Among 15 crystals that contain aluminium, one with an elastic constant C33 of 377.73 GPa, within 10.00 GPa, was searched for by calculating candidates one by one with PET-OMAD-S in UPET.

Below, the candidates are listed together with their formation energy, taken from earlier calculations.

```
candidate    structure  formation energy (eV/atom)
Al4SbPS3         P-6m2                      −0.378
Al2Ga4As3P3       P3m1                      −0.383
AlIn2As2P        I-4m2                      −0.270
AlIn4Sb5           R3m                      −0.075
AlGaInN3          P3m1                      −0.623
Y3Sc2AlN6         P3m1                      −1.752
YAlN2              R3m                      −1.267
Al5BiSb4         I-4m2                      −0.070
TiAlCu2           P4mm                      −0.208
AlIn2As3         I-4m2                      −0.264
TiAlW2          P4/mmm                       0.075
Al2In2SbAs3        R3m                      −0.216
SrAl2Bi2      P6_3/mmc                      −0.256
AlGa2InP4        P-42m                      −0.377
TiAl            P4/mmm                      −0.407
```

Among crystals that contain aluminium, a higher formation energy has mostly gone with a lower elastic constant C33 in earlier results. The search was guided by this relation.

1. Starting with AlGaInN3, we obtain an elastic constant C33 of 349.60 GPa.
2. The result falls short of the target. Moving to a lower formation energy, we calculated YAlN2 (−1.267 eV/atom) and obtained 287.43 GPa.
3. This step, to YAlN2, went against the rule of thumb, indicating that the formation energy alone does not decide. The search was continued. Being too low, the value calls for a lower formation energy. For Y3Sc2AlN6, with −1.752 eV/atom, the result is 378.75 GPa.

Y3Sc2AlN6 meets the target with 378.75 GPa, after three runs.